## Biaxial strain in the (0001) plane as a control on the minimum direct gap of CdPbSeS (R3m)

This section traces a search for the biaxial strain in the (0001) plane at which the minimum direct gap of CdPbSeS (R3m) equals 1.292 eV, within 0.009 eV, based on r2SCAN calculations performed in VASP 6.6.1. The geometries were taken from an earlier relaxation with PBEsol. No settings other than -0.8, 0, +0.8 and +1.6 % were considered in the runs.

We begin at +0.8 %, where the calculation yields 1.240 eV. The value lies below the target. Since one run alone cannot show the direction, we try 0 % next and obtain 1.298 eV. That result is close enough to the target, so no further runs are needed. In total the search took two runs. To reach exactly 1.292 eV, an interpolation between the runs suggests a setting of about +0.083 %.